### Searching crystals that contain tin for a target minimum direct gap

The task: find one of 12 crystals that contain tin whose minimum direct gap is 0.76 eV, within 0.10 eV. We calculate candidates one by one with r2SCAN+SOC in VASP 6.6.1. Before these calculations we relax all structures with r2SCAN.

The mean atomic mass of every candidate is already known. The table lists it.

| candidate | mean atomic mass (u) |
|---|---|
| SrCaSn2O6 (P4/mmm) | 46.1 |
| Si2Ge3Sn (Imm2) | 65.5 |
| CsSnCl3 (cubic perovskite) | 71.6 |
| SrSnO3 (cubic perovskite) | 50.9 |
| Si3Sn (P-4m2) | 50.7 |
| CsSnBr3 (cubic perovskite) | 98.3 |
| SnO2 (fluorite) | 50.2 |
| SiSn (C2/m) | 73.4 |
| TiPt2SnS8 (C2/m) | 67.8 |
| TiSnF6 (Fm-3m) | 35.1 |
| Ge2SnN4 (Pm) | 45.7 |
| SiGe2Sn (P-4m2) | 73.0 |

Earlier results for crystals that contain tin show that those with a higher mean atomic mass mostly have a smaller minimum direct gap. We use this to guide the choice.

1. The search begins with CsSnBr3, at a minimum direct gap of 0.35 eV.
2. Too low. SiSn has a lower mean atomic mass, 73.4 u. Its result is 0.54 eV.
3. A straight line through the last two results puts the target at a mean atomic mass of about 44.6 u. Ge2SnN4 comes nearest among those left, with 45.7 u. It gives 1.58 eV.
4. We draw a straight line through the last two points. It predicts the target near a mean atomic mass of 67.5 u. The closest remaining candidate is TiPt2SnS8 (67.8 u). Its result is 0.95 eV.
5. The last two results give a linear estimate: a mean atomic mass of about 74.5 u. We take SiGe2Sn, at 73.0 u, as the nearest remaining candidate. It gives 0.26 eV.
6. A straight line through the two latest results points to a mean atomic mass near 69.2 u. The remaining candidate closest to this is CsSnCl3 (71.6 u). The calculation yields 0.69 eV.

That matches the target of 0.76 eV, and we stop here after six runs.